The question considered here is which thickness of a hydrogen-capped film with (001) faces gives Si (diamond) an ionisation energy of 4.95 eV, to within 0.03 eV. It is answered with PBEsol calculations carried out in GPAW. The set of settings at which calculations were possible is limited to 4.1, 6.8, 9.5 and 12.2 Å.

Calculated at 6.8 Å, the value is 5.24 eV.

This value is too high. Since a single run does not indicate in which direction to proceed, a second calculation is made at 4.1 Å, which yields 5.58 eV.

As the last step led away from the target, the next setting, 9.5 Å, is chosen on the other side. It gives 5.05 eV.

The direction was correct but the step too small. A further run at 12.2 Å yields 4.94 eV.

This lies within the tolerance around the target of 4.95 eV, and the search ends after four runs.